Selecting one of the crystals that contain aluminium by its band gap

Which of 13 crystals that contain aluminium has a band gap of 0.77 eV, within 0.10 eV? The band gap is calculated for one candidate at a time with PBE in ABINIT 10.8.3. All structures used here had previously been relaxed with PBEsol. For each candidate, the mean atomic mass is already known:

| candidate | structure | mean atomic mass (u) |
|---|---|---|
| RbAlO2 | Fd-3m | 36.11 |
| TaAlPb2O6 | P4/mmm | 71.83 |
| Ba3Al2Si2 | Immm | 74.59 |
| AlRu | CsCl type | 64.03 |
| Sc2AlN3 | I4/mmm | 26.49 |
| VAlO4 | P-42_1m | 23.65 |
| TiAlMoC | P-6m2 | 45.70 |
| AlWMo | I4mm | 102.26 |
| TiAlCoPt | Pmmm | 82.22 |
| Al2Te3 | R3 | 87.35 |
| LaAl2BiO6 | R32 | 49.78 |
| Sc3AlGa4P8 | Fmm2 | 43.03 |
| YAlO3 | R-3c | 32.78 |

The choice is guided by a trend seen in earlier results for crystals that contain aluminium: those with a higher mean atomic mass mostly show a smaller band gap. First, YAlO3 is calculated. Its band gap is 5.13 eV. The result is above the target. The next candidate, AlWMo, has a higher mean atomic mass of 102.26 u and gives 0.00 eV. By a linear estimate from the last two results, the target lies near a mean atomic mass of 91.83 u. The closest remaining candidate is Al2Te3 (87.35 u), which gives 0.72 eV. This is the crystal the search was looking for, found after three runs.